Finding the strain along [0001] under uniaxial stress for a set minimum direct gap in BaSrCaMgSi2O8 (P3m1)

The search varies the strain along [0001] under uniaxial stress until the minimum direct gap of BaSrCaMgSi2O8 (P3m1) matches 4.829 eV within 0.010 eV, using PBE in ABINIT. Runs are possible at -3, -1.5, 0, +1.5 and +3 % only.

Starting at 0 %, the calculation gives 4.776 eV.
The value is too low, and a single run gives no direction, so the next run uses -3 %. It yields 4.875 eV.
A linear estimate from the last two runs puts the target near -1.6 %. The run at -1.5 %, the closest setting available, gives 4.829 eV.
This meets the target of 4.829 eV within the tolerance, so no further run follows.